# Which of the crystals that contain oxygen has the density we need

Here is how I searched 11 crystals that contain oxygen for a density of 6.35 g/cm³, to within 0.10 g/cm³. Each candidate was calculated separately with WC in SIESTA 5.4.2. These are the candidates, each with its known mean atomic mass:

```
candidate    structure  mean atomic mass (u)
BaSrTiSnO6        Pmmm                 48.75
BaSrMnCoO5        Pmmm                 46.54
ZnSiO3             R-3                 28.29
RuBiO3             R3c                 71.61
WSnO5           Pmn2_1                 54.65
Mg3Pb2As2O2     I4/mmm                 74.35
SiO2                C2                 20.03
Sc2HfO5         Cmc2_1                 43.55
GeSnO4          Pmn2_1                 42.56
Al3GaO6             Cm                 24.67
Nb4P2O           P-6m2                 64.22
```

The choice was guided by earlier results on crystals that contain oxygen: those with a higher mean atomic mass mostly also have a higher density.

First up was SiO2, at 1.96 g/cm³.

Too low. Next I took Nb4P2O, whose mean atomic mass is higher (64.22 u), and got 6.87 g/cm³.

Joining the last two results with a straight line, I expected the target at a mean atomic mass of roughly 59.54 u. So I took WSnO5 (54.65 u) and got 6.32 g/cm³.

That makes this the crystal I was after, matching 6.35 g/cm³ closely enough.